The task is to find, among 9 crystals of two elements, one with a minimum direct gap of 5.8 eV, give or take 0.2 eV. Each candidate is calculated in turn with HSE06 in VASP 6.6.1.

The mean nearest-neighbour distance of every candidate is known from previous calculations. Here they are.

```
candidate    structure  mean nearest-neighbour distance (Å)
MgS          NiAs type                                2.599
SiO2          P4_12_12                                1.609
HfS2            Pca2_1                                2.516
GeO2            P3_121                                1.736
HfSe2           Pca2_1                                2.633
GeO2                P1                                1.733
InN           wurtzite                                2.155
GaAs       zinc blende                                2.458
MgS           P4_2/mnm                                2.430
```

Among crystals of two elements, a larger mean nearest-neighbour distance usually goes with a smaller minimum direct gap. The search uses this as a guide. We start with HfSe2. The calculation gives 1.9 eV. That is too low, so the next candidate should have a smaller mean nearest-neighbour distance. The choice is GeO2 (P1), whose mean nearest-neighbour distance is 1.733 Å. It gives 5.7 eV. It lies within the tolerance, so this is the crystal that was sought. The search took two runs.